Using r2SCAN in VASP 6.6.1, I searched 10 crystals of four elements for a formation energy of −1.8665 eV/atom, within 0.1000 eV/atom, one calculation at a time. I started from earlier calculations, which provide the mean nearest-neighbour distance of every candidate, as listed below.

```
candidate     structure  mean nearest-neighbour distance (Å)
Li2La2Si3O10     I4/mmm                                 1.83
AlBSbAs              Pm                                 2.29
ZrHf2Pb3O9           Cm                                 2.11
Ti2TaNbCu4       P4/mmm                                 2.66
Mg2GePbO4            Cm                                 2.04
TaVCN              R-3m                                 2.12
ZrHf3Nb2N6        P-3m1                                 2.23
AlAgPt2F12          P-1                                 1.90
Si3Ge2PbC2         Amm2                                 2.09
YNbMn2O6             Cc                                 1.99
```

For crystals of four elements, earlier results show a clear tendency: a larger mean nearest-neighbour distance mostly comes with a higher formation energy. I let this guide the choice. I began with AlBSbAs and got 0.0972 eV/atom. Since the value is too high, I chose AlAgPt2F12, with a mean nearest-neighbour distance of 1.90 Å, which is smaller. The result is −2.0515 eV/atom. Fitting a straight line to the last two results suggests a mean nearest-neighbour distance of about 1.93 Å. The nearest remaining candidate, YNbMn2O6 with 1.99 Å, gives −2.7519 eV/atom. The rule of thumb failed for YNbMn2O6, whose result moved away from the target. So the mean nearest-neighbour distance is only part of the picture, and I continued. Since the value is too low, I chose TaVCN, with a mean nearest-neighbour distance of 2.12 Å, which is larger. The result is −0.8776 eV/atom. A straight line through the last two results puts the target at a mean nearest-neighbour distance of about 2.05 Å. Of the remaining candidates, Mg2GePbO4 comes nearest (2.04 Å), and it gives −1.8219 eV/atom. This crystal fits the target of −1.8665 eV/atom, and I stopped there after five runs.